We looked for a density of states near the Fermi level of 0.499 states/eV per atom, within 0.020 states/eV per atom, among 14 crystals that contain molybdenum. One candidate at a time was calculated with WC in Elk. The calculations used structures that had previously been relaxed with r2SCAN. The following table lists the mean atomic mass, which is known for every candidate.

```
candidate           mean atomic mass (u)
CuIrMo2 (Pmm2)                     111.9
NbMo (Cmmm)                         94.4
TaNbMo2P4 (Pmm2)                    73.7
VMo (CsCl type)                     73.4
NbMoAs4 (Cm)                        81.4
NbMoN2 (P-3m1)                      54.2
TiMoSi2 (Pmm2)                      50.0
Ti3MoSi2Ge2 (Pmm2)                  55.1
NbMoSi4 (P4/mmm)                    50.2
Ti2NiMo (P4/mmm)                    62.6
TiMoN2 (P-3m1)                      43.0
Pt3Mo (I4/mmm)                     170.3
Ti2AlMo (P4/mmm)                    54.7
MoB2 (P6/mmm)                       39.2
```

Earlier results for crystals that contain molybdenum show that those with a higher mean atomic mass mostly have a higher density of states near the Fermi level. This trend guides the choice of candidates.

The first calculation, for Ti2AlMo, gave 0.672 states/eV per atom.

To lower the result, the next candidate needed a lower mean atomic mass. MoB2, with 39.2 u, gave 0.497 states/eV per atom.

It is therefore the crystal that was looked for. The search required two runs.